This section determines the biaxial strain in the (0001) plane at which Ca2SiCO6 (R32) has a minimum direct gap of 3.987 eV, within 0.010 eV, using PBE in VASP. At present, runs can be set up at -1.2, 0, +1.2 and +2.4 % only.

At +2.4 %, the first run gives 3.783 eV.

Because the opening run already used the outermost setting and came out too low, the search could move in one direction only. The next run used 0 %, with the result 3.983 eV.

That is close enough to 3.987 eV, so the search stops after two runs.